Screening of films with (010) faces that contain nitrogen for a chosen minimum direct gap

We seek, among 12 films with (010) faces that contain nitrogen, a crystal whose minimum direct gap equals 1.7 eV to within 0.1 eV. Each candidate is computed in turn with PBEsol in VASP 6.6.1.

From earlier calculations, the mean nearest-neighbour distance of every candidate is already known and is given in the following table.

```
candidate        crystal structure                    film  mean nearest-neighbour distance (Å)
Si2SnN4(010)                P2_1/m                   7.6 Å                                 1.74
Ge2N2O(010)                     Cc                   5.4 Å                                 1.84
AlGa2N3(010)                  Immm                   4.2 Å                                 2.05
Sc2AlN3(010)                  C2/c                  13.9 Å                                 2.07
Sc4AlInN6(010)                C2/m                   9.4 Å                                 2.07
YAl2InN4(010)                    –  12 Å, Y at the surface                                 1.96
ScAlN2(010)                     Cm                  10.2 Å                                 1.91
Y2ScAlN4(010)                 C2/m                   4.9 Å                                 2.08
ScAl3N4(010)                    Cm                   8.0 Å                                 1.87
Al2In3As4N(010)                R3m                   6.0 Å                                 2.39
AlB3PN3(010)                    Cm                   5.6 Å                                 1.55
Sc4InN5(010)                  Immm                   9.0 Å                                 2.20
```

For films with (010) faces that contain nitrogen, earlier results show that a larger mean nearest-neighbour distance mostly goes with a smaller minimum direct gap. This trend guides the choice of the next candidate.

For YAl2InN4(010), the first candidate, the calculated minimum direct gap is 1.0 eV. Since the value is too low, Si2SnN4(010) is tried next, having a smaller mean nearest-neighbour distance of 1.74 Å. It yields 0.2 eV. For Si2SnN4(010), the value departs from the target despite the guidance from mean nearest-neighbour distance. Other factors evidently matter, and the search goes on. A smaller mean nearest-neighbour distance is needed, and AlB3PN3(010) (1.55 Å) is calculated next, returning 1.7 eV. Matching the target of 1.7 eV, this crystal is the one sought, found after three runs.